## A crystal with the wanted density, picked from crystals that contain silver

Task: among 13 crystals that contain silver, find one with a density of 8.0 g/cm³ to within 0.3 g/cm³. Candidates are calculated one after another with RPBE in SIESTA. The candidates with their known mean atomic mass:

| candidate | mean atomic mass (u) |
|---|---|
| InAg (WC type) | 111.3 |
| CaY6Ag (P-6m2) | 85.2 |
| Ba2AgAuBi2 (P-3m1) | 166.2 |
| Zr2Ag (I4/mmm) | 96.8 |
| AgAu3 (Cu3Au type) | 174.7 |
| Al5AgTe8 (F-43m) | 90.3 |
| Al5AgS8 (F-43m) | 35.7 |
| LiAg2 (P-62m) | 74.2 |
| Cs2LaAgCl6 (Fm-3m) | 72.5 |
| LiY6Ag (P-6m2) | 81.0 |
| AlCoAgIr (F-43m) | 96.5 |
| Ag2O (Pn-3m) | 77.2 |
| Ni2AgSn (F-43m) | 86.0 |

Among crystals that contain silver, a higher mean atomic mass mostly goes with a higher density in earlier results. We use that to guide the choice.

Ag2O goes first and gives 6.6 g/cm³. Below target. Next is Al5AgTe8, with a higher mean atomic mass (90.3 u). Result: 5.0 g/cm³. Not what the rule of thumb predicted: Al5AgTe8 is further off. Mean atomic mass isn't everything here. On to the next. Being too low, the last result points to a higher mean atomic mass. InAg, with 111.3 u, is calculated next and gives 8.2 g/cm³. That matches 8.0 g/cm³ within the tolerance, so this is our crystal.